### Selecting from crystals that contain magnesium by band gap

Which of 10 crystals that contain magnesium has a band gap of 0.46 eV, within 0.10 eV? The band gap is calculated for one candidate at a time with r2SCAN in VASP. Before these calculations, all structures had been relaxed with PBE. Below, each candidate appears with its known mean atomic mass.

\begin{tabular}{lrr}
\hline
candidate & structure & mean atomic mass (u) \\
\hline
MgTaHg6 & P-6m2 & 176.10 \\
MgTi2O5 & Cmcm & 25.00 \\
SrMg2Sb2 & P-3m1 & 75.95 \\
MgMn6Sn6 & P6/mmm & 82.01 \\
MgCr4Se8 & R3m & 66.47 \\
Sr2MgWO6 & I4/m & 47.94 \\
MgZnO2 & Pmn2\_1 & 30.42 \\
Li2MgGe2Pb & R3m & 65.11 \\
Mg2AsCl & R3m & 39.75 \\
SrCa3Mg8 & P3m1 & 33.52 \\
\hline
\end{tabular}

Since earlier results for crystals that contain magnesium show a smaller band gap mostly where the mean atomic mass is higher, the candidates are chosen with this in mind. Starting with MgTi2O5, the calculation gives 3.17 eV. With the value above the target, SrMg2Sb2 is tried next for its higher mean atomic mass of 75.95 u. The result is 1.34 eV. For MgMn6Sn6, chosen for its higher mean atomic mass of 82.01 u after a result that was too high, the calculation gives 0.00 eV. After three runs, the search ends without a match. The results and the guiding rule place the mean atomic mass of the wanted crystal between 75.95 u and 82.01 u, but no candidate not yet tried lies in that interval. Closest result: MgMn6Sn6, with 0.00 eV.